### Screening crystals of three elements for a target Debye temperature

The search covers 13 crystals of three elements for a Debye temperature of 452.4 K ± 10.0 K. Each candidate is calculated separately with PBEsol in VASP.

For each candidate, the volume per atom is available from earlier calculations. The values are as follows.

\begin{tabular}{lrr}
\hline
candidate & structure & volume per atom (Å³) \\
\hline
Hf3GeO8 & R-3 & 10.586 \\
ZnBeTe2 & Pmc2\_1 & 24.884 \\
Y3Zn2Cu & P4/mmm & 21.200 \\
ZrTi2B6 & R-3m & 9.014 \\
Y3TlC & Pm-3m & 22.961 \\
Sc4SbP3 & Pm-3m & 19.800 \\
Al3SbAs2 & Cmcm & 19.742 \\
In3SbAs2 & P3m1 & 30.347 \\
Rb2SnCl6 & Fm-3m & 28.576 \\
KIrS2 & P-3m1 & 19.980 \\
ZrGeO4 & I-4m2 & 12.457 \\
AlInAs2 & Pmn2\_1 & 25.373 \\
NaLi2Pb & Heusler & 20.936 \\
\hline
\end{tabular}

For crystals of three elements, earlier results link a larger volume per atom to a lower Debye temperature in most cases. This trend guides which candidate comes next.

Candidate one, ZnBeTe2, yields 267.5 K. Sc4SbP3 follows, chosen for its smaller volume per atom of 19.800 Å³. Result: 453.1 K. The target is met within the tolerance, and this crystal ends the search.